To establish the biaxial strain in the (001) plane that gives LaLuAl2O6 (I-42m) a density of 7.59 g/cm³ (tolerance 0.02 g/cm³), a series of PBEsol calculations was performed with VASP. Runs are available at -2, -1, 0, +1 and +2 % and at no other settings.

The first calculation, at 0 %, gave 7.51 g/cm³. The value obtained so far was too low. Since stretching a crystal usually lowers its density, the next run used -2 %, which gave 7.70 g/cm³. From a linear estimate through the last two runs, the target should be reached at roughly -0.8 %. At -1 %, the closest accessible setting, the value was 7.60 g/cm³. The result is within the tolerance, and no further runs were needed. In total the search took three runs.